**Selecting from crystals of space group Cmcm that contain chlorine by minimum direct gap**

Among 14 crystals of space group Cmcm that contain chlorine, which one has a minimum direct gap of 5.8 eV, within 0.2 eV? To answer this, we calculate the minimum direct gap with PBEsol in Quantum ESPRESSO, one candidate after another.

The table below gives the mean nearest-neighbour distance of each candidate, taken from earlier calculations.

| candidate | mean nearest-neighbour distance (Å) |
|---|---|
| PbBiClO2 | 2.4759 |
| TlCl | 2.9436 |
| LiClO4 | 1.5545 |
| NaICl2O2 | 2.1441 |
| CdBiClO2 | 2.4318 |
| NaBCl4 | 2.0255 |
| CsCu2Cl3 | 2.4764 |
| CsAu2Cl3 | 2.6448 |
| SrBiClO2 | 2.4609 |
| BaBiClO2 | 2.5031 |
| CsAg2Cl3 | 2.6925 |
| NaClO4 | 1.6170 |
| CsLi2Cl3 | 2.5090 |
| InCl | 2.8229 |

Earlier results for crystals of space group Cmcm that contain chlorine show a pattern. Those with a larger mean nearest-neighbour distance mostly have a smaller minimum direct gap. This guides the choice of candidates. The starting candidate is NaICl2O2. The value obtained is 2.9 eV. Too low. We move to a smaller mean nearest-neighbour distance and select LiClO4, with 1.5545 Å. There the value is 6.1 eV. Drawing a straight line through the last two points, we expect the target at a mean nearest-neighbour distance of roughly 1.6098 Å. We take NaClO4 (1.6170 Å), the nearest remaining. The result is 6.0 eV. The target is reached with NaClO4, at 6.0 eV. In total, three runs were needed.